**Selection of a crystal from crystals of space group P4/nmm by its maximum zone-centre phonon frequency without LO shift**

Sought: a crystal among 12 crystals of space group P4/nmm whose maximum zone-centre phonon frequency without LO shift is 783.6 cm⁻¹, within 20.0 cm⁻¹. The maximum zone-centre phonon frequency without LO shift is obtained with PET-MAD-S 1.6 in UPET 0.3.1, for one candidate at a time. Listed below, for each candidate, is the volume per atom as obtained in earlier calculations.

```
candidate  volume per atom (Å³)
YInN2                      13.7
TiSiN2                      8.8
HfSiSe                     18.5
NaCuSe                     18.6
TaRuGe                     16.0
NaAgSe                     21.9
ZrSiS                      17.1
MoSiAs                     15.1
MgAgP                      17.6
NaAuSe                     22.0
BaCdBiF                    27.0
HfTaN2                     11.1
```

In the earlier results for crystals of space group P4/nmm, the maximum zone-centre phonon frequency without LO shift was mostly lower for crystals whose volume per atom is larger. This trend guided the order in which candidates were examined.

For the first candidate, TaRuGe, a value of 268.5 cm⁻¹ is found. Since the value is too low, a candidate with a smaller volume per atom is chosen. TiSiN2 (8.8 Å³) gives 795.3 cm⁻¹. The target of 783.6 cm⁻¹ is matched within the tolerance by this crystal, and the search was closed after two runs.